The question: which of 12 crystals of three elements has a formation energy of −1.72 eV/atom, within 0.10 eV/atom? We calculate the formation energy with PBEsol in SIESTA, one candidate at a time. We start from known values. Earlier calculations give the following mean nearest-neighbour distances:

| candidate | structure | mean nearest-neighbour distance (Å) |
|---|---|---|
| Ti2InN3 | P-3m1 | 2.16 |
| AuPd3Sn4 | C2/m | 2.73 |
| Mn2ZnNi | P4/mmm | 2.50 |
| ZnWSe4 | P2/c | 2.46 |
| Ge3SnPb4 | Pmm2 | 2.75 |
| La3InC | Pm-3m | 2.81 |
| Sc3InN4 | C2/m | 2.20 |
| Lu3GaO6 | Cm | 2.06 |
| Al3CoCu3 | Imm2 | 2.49 |
| BaLu2Zr | P-6m2 | 3.26 |
| NaNbO3 | R3c | 2.01 |
| Au3Pd3Sn2 | Pm | 2.73 |

We can use a trend from earlier results. For crystals of three elements, the formation energy is mostly higher where the mean nearest-neighbour distance is larger.

We begin with AuPd3Sn4, which gives −0.40 eV/atom.

Above the target, so we choose Sc3InN4, whose mean nearest-neighbour distance of 2.20 Å is smaller, and obtain −1.73 eV/atom.

This is the crystal we were looking for, found after two runs.